**Selection among crystals that contain tungsten by density of states at the Fermi level**

The target is a density of states at the Fermi level of 0.39 states/eV per atom, with a tolerance of 0.03 states/eV per atom, and the candidates are 8 crystals that contain tungsten. Their density of states at the Fermi level is calculated individually with PBEsol in GPAW. The crystal structures had previously been relaxed with PBE. Known values of the mean atomic mass for the candidates are as follows.

```
candidate,structure,mean atomic mass (u)
WN,WC type,98.92
WSi2,P6/mmm,80.00
WSi2,I4/mmm,80.00
VWO5,I4mm,44.97
WMoN2,Pmm2,76.95
MnWSb2,P-3m1,120.57
VWSb2,P-3m1,119.58
WMoO5,I4mm,51.40
```

In earlier results for crystals that contain tungsten, the mean atomic mass and the density of states at the Fermi level mostly rise together, a higher mean atomic mass corresponding to a higher density of states at the Fermi level. This trend directs the search.

WMoN2 is calculated first and gives 0.54 states/eV per atom.

Too high a result calls for a lower mean atomic mass. The candidate WMoO5, at 51.40 u, gives 0.40 states/eV per atom.

The crystal thus meets the target of 0.39 states/eV per atom, and no further candidate is examined.